### Solution sheet: strain along [001] under uniaxial stress and the volume per atom of GaInP2 (P-4m2)

We look for the strain along [001] under uniaxial stress that brings the volume per atom of GaInP2 (P-4m2) to 23.74 Å³. A deviation of 0.01 Å³ is allowed. The method is rVV10, in VASP 6.6.1. We can run the calculation at -1, -0.5, 0, +0.5 and +1 % only.

Start at 0 %. The result is 23.82 Å³.

The value so far is too high. We know that stretching a crystal usually gives it more volume. So the next setting is -1 %. It gives 23.74 Å³. This is within the tolerance. The search ends.